I looked for the strain along [0001] under uniaxial stress at which NiBi (NiAs type) has a density of 11.594 g/cm³, allowing 0.006 g/cm³ either way, and used r2SCAN+SOC in the unnamed plane-wave code for every run. The available settings are -2, -1, 0, +1 and +2 %. No runs are possible between or beyond these values.

The search began at 0 %, with a result of 11.528 g/cm³. The current value is too low. Stretching a crystal usually lowers its density, so I chose -2 % as the next setting. It gave 11.591 g/cm³. Since this lies within the tolerance, no further runs were needed. The search took two runs in total.